**Finding the biaxial strain in the (001) plane that gives Y2O3 (Ia-3) a chosen density**

We ask at which biaxial strain in the (001) plane the density of Y2O3 (Ia-3) reaches 5.168 g/cm³, within 0.008 g/cm³, and answer with PBEsol calculations in Quantum ESPRESSO 7.5. We restrict the search to -3, -2, -1 and 0 %, since these are the only settings at which a run is possible.

A first calculation at 0 % gives 5.117 g/cm³. The value so far is too low. Since stretching a crystal usually lowers its density, we move to -2 %, which gives 5.223 g/cm³. We fit a straight line to the last two runs and read off about -1.0 %. The run at -1 %, nearest to that, gives 5.168 g/cm³. This is within the tolerance, so the search stops here.

We now collect the runs above in one table, keeping the order in which they ran.

```
strain (%)	density (g/cm³)
0	5.117
-2	5.223
-1	5.168
```